Selection among crystals that contain scandium by bulk modulus

Calculations with CHGNet 0.3.0 in the chgnet package are carried out on 15 crystals that contain scandium, one at a time, to find one with a bulk modulus of 115.02 GPa, within 5.00 GPa.

Earlier calculations provide the volume per atom for every candidate, as summarised in the following table.

```
candidate      structure  volume per atom (Å³)
CsScMo2O8          P-3m1                  21.2
La2ScFeO6         P4/mmm                  13.0
Sc2FeRuO6             R3                  11.4
ScMn2BiO6             R3                  12.3
K2NaScF6           Fm-3m                  15.9
ScNiSb      half-Heusler                  19.2
ScP            rock salt                  19.0
La2ScAlO6         P4/mmm                  12.3
CsK2ScV2O8         P-3m1                  17.0
ScInO3               R3c                  12.6
ScNiBi      half-Heusler                  20.5
Sc2Si2O7            C2/m                  11.8
Sr2ScVO6            I4/m                  12.6
LaScRuBiO6            R3                  13.3
MgSc           CsCl type                  22.9
```

In earlier results for crystals that contain scandium, those with a larger volume per atom have mostly shown a lower bulk modulus. The search makes use of this relation when selecting candidates.

Sc2FeRuO6 is taken as the first candidate. The calculated bulk modulus is 125.05 GPa. As the result is too high, a candidate with a larger volume per atom is taken next. For ScMn2BiO6 (12.3 Å³), the calculation gives 113.98 GPa. This is the crystal that was sought, and the search concludes here.